The question here is at which pressure the lattice parameter c of GePb5C4 (R3m) reaches 50.538 Å, within 0.030 Å. I answered it with MACE-MPA-0 calculations in MACE 0.3.16. Only a fixed set of settings could be run, namely 0, 0.5, 1, 1.5 and 2 GPa.

A first run at 0 GPa resulted in 50.691 Å. The last result was too high, and because pressure usually shortens the lattice parameters, the following run used 1 GPa. It returned 50.408 Å. According to a linear estimate, the target lies at about 0.54 GPa. The run at 0.5 GPa, as close to this as the settings allow, gave 50.540 Å. This falls within the tolerance, and the search was complete.